Tuning the band gap of Zn2Al3GaO8 (Cm) through the biaxial strain in the (010) plane

The question for Zn2Al3GaO8 (Cm) is this: at which biaxial strain in the (010) plane does its band gap come to 2.543 eV, within 0.010 eV? Calculations with LDA in VASP will tell us. Here the choice is limited: a run can be performed at -4.5, -3, -1.5 and 0 %, and at no other setting.

The search opens with a run at 0 %, which gives 2.469 eV. A value that is too low at an end of the range tells us which way to go, since settings exist on one side only. The next step is -3 %, and this run gives 2.613 eV. A straight line through the last two runs reaches the target at about -1.5 %. The nearest available setting is -1.5 %, which gives 2.538 eV. Since this is within the tolerance of the target, the search ends at this point.